Which of 8 crystals of two elements has a longitudinal speed of sound of 7.420 km/s, within 0.100 km/s? The longitudinal speed of sound is determined for one candidate at a time with UPET 0.3.1 using PET-MAD-S 1.6+D3(BJ). The table below lists the volume per atom of each candidate, taken from earlier calculations.

```json
[
  {"candidate": "InS (Pnnm)", "volume per atom (Å³)": 23.860},
  {"candidate": "GaN (wurtzite)", "volume per atom (Å³)": 11.269},
  {"candidate": "ScN (P6_3/mmc)", "volume per atom (Å³)": 13.161},
  {"candidate": "GaP (wurtzite)", "volume per atom (Å³)": 19.939},
  {"candidate": "InAs (wurtzite)", "volume per atom (Å³)": 27.991},
  {"candidate": "GaAs (wurtzite)", "volume per atom (Å³)": 22.464},
  {"candidate": "GaSb (wurtzite)", "volume per atom (Å³)": 28.421},
  {"candidate": "Sn3N4 (P6_3/m)", "volume per atom (Å³)": 16.599}
]
```

For crystals of two elements, earlier results show that the volume per atom and the longitudinal speed of sound mostly move in opposite directions, with a larger volume per atom usually coinciding with a lower longitudinal speed of sound, and the search made use of this. The search starts with Sn3N4, for which the calculation gives 5.174 km/s. Too low a result leads next to GaN, whose volume per atom of 11.269 Å³ is smaller, and the calculation gives 7.415 km/s. As this result meets the target within the tolerance, this crystal is the one being looked for, and the search was complete after two runs.